**Which of the crystals of four elements has the wanted volume per atom**

Which of 12 crystals of four elements has a volume per atom of 30.380 Å³, within 0.700 Å³? The volume per atom is calculated with PBEsol in VASP, one candidate at a time. The following table gives the known mean atomic mass of every candidate.

| candidate | structure | mean atomic mass (u) |
|---|---|---|
| Ba2SnPbSe6 | P4/mmm | 107.44 |
| WSiGe2O8 | Cmm2 | 40.43 |
| Ti2Nb3CrN6 | P3m1 | 42.54 |
| LiFePO4 | Fdd2 | 22.54 |
| Sr2TiPtO6 | I4/m | 51.42 |
| Al3CoNiRu | P3m1 | 49.94 |
| Zr3Hf3C4N2 | P321 | 73.77 |
| ReWTeSe9 | P3m1 | 100.70 |
| Al2InSb2P | P3m1 | 73.88 |
| ZrGaP2F | P-6m2 | 48.38 |
| Ti2TaSiC2 | P3m1 | 54.80 |
| BaSr3Ni4O8 | Imm2 | 47.68 |

To choose among the candidates, we use what earlier results for crystals of four elements show: a higher mean atomic mass mostly comes with a larger volume per atom. First calculated is ZrGaP2F, and the result is 18.960 Å³. Since the result lies below the target, we turn to a crystal with a higher mean atomic mass. This is Al2InSb2P, at 73.88 u, and it gives 27.841 Å³. The value is too low. A higher mean atomic mass should help, so ReWTeSe9 (100.70 u) is next. Its result is 24.675 Å³. The rule of thumb fails for ReWTeSe9, whose result lies further from the target. Something besides the mean atomic mass plays a part, and the search continues. Since the result lies below the target, we turn to a crystal with a higher mean atomic mass. This is Ba2SnPbSe6, at 107.44 u, and it gives 30.635 Å³. That is within the tolerance of the target, and this crystal is the one we wanted.